### Searching among crystals of space group Imm2 for a given formation energy

Among 11 crystals of space group Imm2, we seek one whose formation energy is -0.46 eV/atom, to within 0.07 eV/atom. Each candidate is calculated in turn with PBEsol, using SIESTA. The known values of the mean atomic mass for the candidates are given in the following table.

| candidate | mean atomic mass (u) |
|---|---|
| ZrHfSi2SeS | 73 |
| NbVP2 | 51 |
| Mg2CdSe2S | 59 |
| Zn2Hg2PbS5 | 90 |
| Y2Sc2GaIn2N7 | 48 |
| Ta3NbWC5 | 88 |
| Ta3As2P | 121 |
| Mg5ZnHg2Se4S4 | 65 |
| NbCrO4 | 35 |
| Zr2HfTaMo2 | 122 |
| ScAl2InO6 | 31 |

For crystals of space group Imm2, earlier results indicate that the formation energy is mostly higher where the mean atomic mass is higher. The choice of candidate is guided accordingly.

The first calculation, for ZrHfSi2SeS, yields a formation energy of -1.24 eV/atom. The value lies below the target, which points to a crystal with a higher mean atomic mass. For Zn2Hg2PbS5, with 90 u, the result is -0.50 eV/atom. The result matches the target of -0.46 eV/atom within the tolerance, so this is the crystal we were looking for.